At what biaxial strain in the (001) plane does the volume per atom of Nd2CuO4 (I4/mmm) come to 12.875 Å³? A result within 0.030 Å³ is accepted, and each run is made with r2SCAN in the unnamed plane-wave code. The settings at which a calculation may be performed are restricted to -1.5, -0.75, 0, +0.75 and +1.5 %.

First, the calculation is carried out at 0 %. The result is 13.164 Å³.

The next setting is fixed by the observation that stretching a crystal usually gives it more volume. As the present value is too high, the run is made at −0.75 %. It gives 13.027 Å³.

A straight-line estimate from the last two runs gives approximately −1.58 %. The nearest possible setting, −1.5 %, is taken, and a value of 12.892 Å³ results.

The target of 12.875 Å³ is thus met at −1.5 %, where 12.892 Å³ is obtained. In all, three runs were needed.

A summary of all runs is given in the following table, arranged in the order in which they were made.

| strain (%) | volume per atom (Å³) |
|---|---|
| 0 | 13.164 |
| −0.75 | 13.027 |
| −1.5 | 12.892 |